Reaching a target minimum optical phonon frequency in NbSe2 (single layer) through the biaxial strain in its plane

To find the biaxial strain in its plane at which NbSe2 (single layer) has a minimum optical phonon frequency of 118.4 cm⁻¹ (within 0.5 cm⁻¹), I ran PBE calculations in GPAW. We can run the calculations at -2.4, -1.2, 0, +1.2 and +2.4 % and at no other setting.

Starting at -2.4 %, the result is 128.1 cm⁻¹. The opening run was at the limit of the settings and gave too high a value. All other settings are therefore on the same side, and -1.2 % came next. It returned 126.9 cm⁻¹. Still short of the target, though moving the right way. A run further on at 0 % gives 124.5 cm⁻¹. Linearly, the last two runs point to about +3.0 %. The nearest setting is +2.4 %, and the calculation there gives 118.4 cm⁻¹. This is close enough to 118.4 cm⁻¹, and the search ends after four runs.

The table below lists every run from the steps above in chronological order.

| strain (%) | min. optical phonon at Γ (cm⁻¹) |
|---|---|
| -2.4 | 128.1 |
| -1.2 | 126.9 |
| 0 | 124.5 |
| 2.4 | 118.4 |